The aim is to establish the share of In replaced by Ga for which the transverse speed of sound of ScIn3O6 (R3) lies within 0.03 km/s of 3.12 km/s. To this end, runs at several settings were made with SevenNet-l3i5 in SevenNet. Calculations can be performed only at the following settings: 0, 33.3, 66.7 and 100 %.

The first run, at 66.7 %, gives 3.36 km/s. The value exceeds the target. One run alone does not indicate the direction of change, so a further run follows at 33.3 %, giving 3.28 km/s.

The last step went in the right direction but not far enough. The next run, at 0 %, gives 3.13 km/s. This value lies within the tolerance, so no further runs are needed.